Using PBE in VASP 6.6.1, we looked for the biaxial strain in the (100) plane at which the in-plane stress of AlCuPt2 (P4/mmm) equals 2.72 GPa to within 0.30 GPa. Runs are only possible at the following settings: -1, -0.5, +0.5 and +1 %.

A first run at -1 % comes out at -3.03 GPa.

Our current value is too low. Physics points the way here: more stretching needs more tensile stress. Following that, we moved to -0.5 % and obtained -1.46 GPa.

A straight line through the last two runs reaches the target at about +0.83 %. The nearest available setting is +1 %, and it gives 2.65 GPa.

The result is within the tolerance, which completes the search after three runs.